Target volume per atom of SnO2 (Pa-3) and the share of Sn replaced by Ti that yields it

Calculations with MACE-MPA-0 in MACE 0.3.16 determine at which share of Sn replaced by Ti the volume per atom of SnO2 (Pa-3) comes to 10.61 Å³ within 0.08 Å³. The available settings are limited to 0, 25, 50, 75 and 100 %.

At 0 %, the first calculation yields 11.44 Å³.

Because the first run already sits at the end of the available range and its result is too high, the search continues on the one remaining side with 50 %, which yields 10.65 Å³. This value is within the tolerance, which ends the search.